Which of 13 films that contain cadmium has a band gap of 0.969 eV, within 0.100 eV? Calculations with PBEsol in the unnamed plane-wave code, one candidate at a time, can find out. For every candidate, the mean nearest-neighbour distance is known from previous calculations:

| candidate | crystal structure | film | mean nearest-neighbour distance (Å) |
|---|---|---|---|
| Mg3Cd3Sn2(0001) | – | 10 Å, Cd at the surface | 3.11 |
| CdBiBrO2(010) | P2_1/m | 6.3 Å | 2.22 |
| Mg2ZnCdO4(11-20) | P3m1 | 8.3 Å | 1.96 |
| CdAg2SiS4(100) | I-42m | 13.8 Å | 2.25 |
| MgZn2CdS4(11-20) | P3m1 | 3.9 Å | 2.28 |
| Mg3Cd2Cu20P10(001) | – | 9 Å, Cd at the surface | 2.30 |
| Cd4HgTe4Se(100) | Imm2 | 6.8 Å | 2.71 |
| Mg2Zn2CdTe5(010) | Imm2 | 4.4 Å | 2.64 |
| BaCdAgGe2(100) | – | 9 Å, Cd at the surface | 2.74 |
| CdTe(110) | zinc blende | 20.6 Å | 2.79 |
| Mg2ZnCd2S5(100) | Imm2 | 8.0 Å | 2.39 |
| Cd4HgTe5(100) | I-4 | 15.4 Å | 2.75 |
| Ti2In4Cd(100) | – | 10 Å, Cd at the surface | 2.89 |

Guided by earlier results for films that contain cadmium, the search relies on the finding that those with a larger mean nearest-neighbour distance mostly show a smaller band gap.

The search starts with Cd4HgTe4Se(100), which gives 1.310 eV. Since the value is above the target, CdTe(110) follows, its mean nearest-neighbour distance of 2.79 Å being larger. It returns 1.031 eV. At 1.031 eV, CdTe(110) is close enough to 0.969 eV. It took two runs.